### ZnSiN2 (Pna2_1): adjusting the shear strain between [100] and [010] to reach a set minimum direct gap

Using VASP and r2SCAN, we search for the shear strain between [100] and [010] at which ZnSiN2 (Pna2_1) reaches a minimum direct gap of 4.118 eV within 0.007 eV. Calculations are available only at the following settings: 0, +1.8, +3.6 and +5.4 %.

A first calculation at 0 % returns 4.193 eV. Our first choice was an extreme setting, and it produced a value that is too high. Only one side of the range is left to search. Running +1.8 % gives 4.171 eV. Next, a straight line through the two latest points suggests about +6.1 %. The nearest available choice, +5.4 %, yields 4.048 eV. The linear estimate from the last two runs is about +3.4 %. Taking the nearest setting, +3.6 %, we find 4.118 eV. Here the result meets the target within the tolerance, and the search is complete after four runs.